### Matching the band gap of BiO2 (C2/c) to a goal through the biaxial strain in the (001) plane

We want to find the biaxial strain in the (001) plane at which BiO2 (C2/c) has a band gap of 0.91 eV, give or take 0.01 eV. To find it, we run LDA calculations in SIESTA. For the geometry, we relied on structures that had already been relaxed with r2SCAN. The available settings are limited to 0, +1, +2 and +3 %.

The first run, at 0 %, gives 1.09 eV. The first run already used a setting at one end of the range, and its result came out too high. That leaves only the settings on one side, so the next run uses +1 %, which gives 1.02 eV. A linear estimate from the last two runs points to about +2.6 %. The nearest setting we can use is +3 %, and it gives 0.91 eV. This is close enough to the target, and no further runs are needed.